**Searching crystals of three elements for a target maximum zone-centre phonon frequency without LO shift**

To identify which of 11 crystals of three elements has a maximum zone-centre phonon frequency without LO shift of 245.9 cm⁻¹ within 20.0 cm⁻¹, we calculate the candidates one at a time with MACE-MPA-0 in MACE. The following table gives the mean atomic mass of each candidate, available before the search.

<table>
<tr><th>candidate</th><th>structure</th><th>mean atomic mass (u)</th></tr>
<tr><td>YInN2</td><td>P4/mmm</td><td>58</td></tr>
<tr><td>Ga2Ni3Ag3</td><td>Pmmm</td><td>80</td></tr>
<tr><td>TaSbO</td><td>P2_1/c</td><td>106</td></tr>
<tr><td>LaYSb2</td><td>R-3m</td><td>118</td></tr>
<tr><td>Ba2CdO3</td><td>Pnma</td><td>73</td></tr>
<tr><td>NiPdPt</td><td>P3m1</td><td>120</td></tr>
<tr><td>TaNbO4</td><td>Pmmm</td><td>56</td></tr>
<tr><td>SrAgO2</td><td>P4/mmm</td><td>57</td></tr>
<tr><td>La2ReO5</td><td>P4/n</td><td>68</td></tr>
<tr><td>MgAs2O6</td><td>P4_2/mnm</td><td>30</td></tr>
<tr><td>MgCdTe2</td><td>R3m</td><td>98</td></tr>
</table>

For crystals of three elements, earlier results link a higher mean atomic mass to a lower maximum zone-centre phonon frequency without LO shift in most cases, which directs the search.

We start with SrAgO2, whose maximum zone-centre phonon frequency without LO shift comes out at 497.8 cm⁻¹.

Being above the target, this points to a crystal with a higher mean atomic mass, and MgCdTe2, at 98 u, yields 229.8 cm⁻¹.

This crystal meets the requirement, and no further candidates need checking.